# Tuning the mean nearest-neighbour distance of La2O3 (P-3m1) through the biaxial strain in the (0001) plane

The task was to set the biaxial strain in the (0001) plane so that La2O3 (P-3m1) had a mean nearest-neighbour distance of 2.4585 Å, within 0.0010 Å. Calculations with SevenNet-0 in SevenNet 0.13.0 answered it. The answer had to come from runs at -0.5, 0, +0.5 and +1 %. Those were the only settings allowed.

The search began at 0 %, which gave 2.4427 Å. We had a value that was too low. The physics was clear: stretching a crystal usually moves its atoms apart. So +0.5 % came next. Its result was 2.4503 Å. A straight line through the last two runs reached the target at about +1.04 %. The nearest available setting was +1 %. It gave 2.4580 Å. The result was close enough to the target of 2.4585 Å. The search ended after three runs.